Here the question is which of 13 crystals that contain zirconium reaches a maximum zone-centre phonon frequency without LO shift of 570.8 cm⁻¹, give or take 10.0 cm⁻¹. The maximum zone-centre phonon frequency without LO shift is computed for one candidate at a time, with PET-OMat-S in UPET.

The table below gives the volume per atom for each candidate, taken from earlier calculations.

| candidate | structure | volume per atom (Å³) |
|---|---|---|
| Zr3HfCN3 | Amm2 | 12.3 |
| Zr2TaCo2Si3 | Cmc2_1 | 15.0 |
| Zr2FeNi3 | R-3m | 14.1 |
| ZrNbV2Si4 | Pmm2 | 15.3 |
| ZrInCoAu | P4mm | 18.3 |
| ZrW3N4 | P3m1 | 12.7 |
| Zr3Si3N8 | P-6 | 13.8 |
| Zr3Hf3N4 | Cm | 14.3 |
| ZrHf3N2 | Amm2 | 15.7 |
| ZrNbMo2N4 | P2/m | 10.9 |
| ZrHf2WN4 | Cmmm | 11.4 |
| ZrVWC2 | R3m | 12.3 |
| Zr4BS2N | P-3m1 | 15.7 |

Earlier results for crystals that contain zirconium show that those with a larger volume per atom mostly have a lower maximum zone-centre phonon frequency without LO shift, and we use this to guide the choice.

Starting with Zr2FeNi3, we obtain 317.9 cm⁻¹. The value is too low. ZrHf2WN4, whose volume per atom is smaller at 11.4 Å³, comes next and gives 537.9 cm⁻¹. A linear estimate from the last two results places the target near a volume per atom of 11.0 Å³. The nearest remaining candidate is ZrNbMo2N4 (10.9 Å³), which yields 565.2 cm⁻¹. That is within the tolerance, so the search ends with this crystal.